The question now is which of 8 crystals that contain indium has a Young's modulus of 50.5 GPa, to within 3.0 GPa. I calculate the Young's modulus with SevenNet-l3i5 in SevenNet 0.13.0, one candidate at a time. The table below lists the formation energy of every candidate, taken from earlier calculations.

| candidate | formation energy (eV/atom) |
|---|---|
| Ga2In4As5P (Cm) | −0.266 |
| YInSi2O7 (C2) | −2.729 |
| YInP2 (P4/mmm) | −0.774 |
| Sc2AlGaIn2N6 (Cm) | −0.824 |
| Al4In4Sb3AsP4 (Cm) | −0.266 |
| Al3InP2N2 (R3m) | −0.500 |
| Al2In2Sb3P (Pmm2) | −0.195 |
| In3SbAsP (P3m1) | −0.164 |

Among crystals that contain indium, a higher formation energy has mostly gone with a lower Young's modulus in earlier results, so I let that steer the search.

1. Starting with Al3InP2N2, I get 82.0 GPa.
2. Too high, then. I move to In3SbAsP, whose formation energy is higher at −0.164 eV/atom, and get 51.5 GPa.

This is near enough to 50.5 GPa, and I take this crystal as the one sought.